## Searching crystals that contain indium for a target estimated Vickers hardness

Among 16 crystals that contain indium, we seek one whose estimated Vickers hardness is 5.27 GPa, within 0.10 GPa. Calculations with r2SCAN+D3(BJ) in VASP check the candidates one at a time.

For each candidate, the bulk modulus comes from earlier calculations. They are listed here.

| candidate | bulk modulus (GPa) |
|---|---|
| AlGaInSb3 (P3m1) | 51 |
| AlGaIn2Sb4 (Pmm2) | 51 |
| GaInAs2 (P3m1) | 64 |
| InSb (zinc blende) | 46 |
| In3SbAsP (Imm2) | 58 |
| AlGaIn2P4 (P3m1) | 81 |
| AlGaIn2As4 (Pmm2) | 68 |
| InAlSb2 (P3m1) | 51 |
| In3As2P (Imm2) | 63 |
| AlGaIn2N4 (P-42m) | 172 |
| InAs (zinc blende) | 60 |
| GaInSb2 (P3m1) | 49 |
| InAs (wurtzite) | 59 |
| In2SbAs (P-4m2) | 52 |
| AlGaIn2Sb4 (P3m1) | 50 |
| In2AsP (P-4m2) | 66 |

Earlier results give a useful hint, at least for crystals that contain indium. The bulk moduli and estimated Vickers hardnesses mostly move together. So a candidate with a higher bulk modulus likely has a higher estimated Vickers hardness.

The search begins with In3As2P. The calculation gives 4.67 GPa. That falls short. Next is AlGaIn2As4, whose bulk modulus is higher at 68 GPa. The calculation yields 5.53 GPa. To bring the value down, we need a lower bulk modulus. GaInAs2 has 64 GPa and gives 5.28 GPa. The result is within the tolerance of the target value. This crystal is the answer.